**Finding the pressure that gives Ti3WSi4 (Pmm2) the wanted lattice parameter a**

I want to find the pressure at which Ti3WSi4 (Pmm2) has a lattice parameter a of 2.9845 Å, to within 0.0040 Å. The runs use r2SCAN in VASP 6.6.1. For reference, the settings that can be run are 0, 2, 4, 6 and 8 GPa. Values in between cannot be computed directly.

I start at 8 GPa, which gives 2.9279 Å.

The value so far is too low. Since pressure usually shortens the lattice parameters, the next run moves to 4 GPa, which gives 2.9645 Å.

From the last two runs, a linear estimate gives 1.8 GPa. The closest setting available is 2 GPa, and it gives 2.9844 Å.

With this result inside the tolerance, the search is complete after three runs.